# Si2N2O (Cmc2_1): locating the biaxial strain in the (001) plane that yields a chosen band gap

Target for this series: a band gap of 4.86 eV for Si2N2O (Cmc2_1), within 0.03 eV, by adjusting the biaxial strain in the (001) plane. Calculations are done with PBEsol in VASP 6.6.1. It should be recorded that runs were possible at 0, +1, +2 and +3 % and at no other settings.

The initial run at +1 % returned 4.80 eV. As the value is too low and the direction is not yet known, a second point was calculated at +2 %. The result was 4.66 eV.

That step increased the distance to the target. The search was therefore continued on the other side, at 0 %, giving 4.94 eV. No available setting gives a result within the tolerance. The two settings on either side of the target of 4.86 eV are 0 % and +1 %, and the closer of them is +1 %, which gave 4.80 eV. Linear interpolation between their results indicates a setting of about +0.6 %.